For 12 films with (11-20) faces, the task is to find one whose surface energy equals 1.240 J/m² within 0.060 J/m², by calculating the surface energy of single candidates in VASP 6.6.1 with PBEsol.

For each candidate, the mean nearest-neighbour distance has been obtained in earlier calculations. These values are listed here.

| candidate | crystal structure | film | mean nearest-neighbour distance (Å) |
|---|---|---|---|
| ZrSiC2(11-20) | P3m1 | 5.0 Å | 1.95 |
| RbTiPBr2(11-20) | P-6m2 | 8.4 Å | 2.63 |
| ZnCd2Te2Se(11-20) | P3m1 | 4.4 Å | 2.57 |
| La2ZnNiO6(11-20) | R-3 | 5.5 Å | 1.96 |
| Li2TaNbO6(11-20) | R-3 | 7.7 Å | 1.92 |
| Ba2TlPCl2(11-20) | P-6m2 | 4.4 Å | 2.98 |
| Ga3Sb2As(11-20) | P3m1 | 8.5 Å | 2.54 |
| Al3CuAg(11-20) | P3m1 | 8.4 Å | 2.52 |
| LaLuCO(11-20) | R3m | 3.6 Å | 2.17 |
| Li2TaSbO6(11-20) | R-3 | 7.8 Å | 1.92 |
| PtSb2(11-20) | P-3m1 | 5.9 Å | 2.64 |
| Cs2O(11-20) | R-3m | 4.1 Å | 2.62 |

Among films with (11-20) faces, a larger mean nearest-neighbour distance has mostly been found together with a lower surface energy in earlier results, and the search is guided accordingly.

1. A first calculation for RbTiPBr2(11-20) gave a surface energy of -0.092 J/m².
2. To bring the value up, the next pick had a smaller mean nearest-neighbour distance. It was Li2TaNbO6(11-20), whose mean nearest-neighbour distance was 1.92 Å, and the result was 1.242 J/m².

The result lies within the tolerance, and the crystal is taken as the one that was looked for.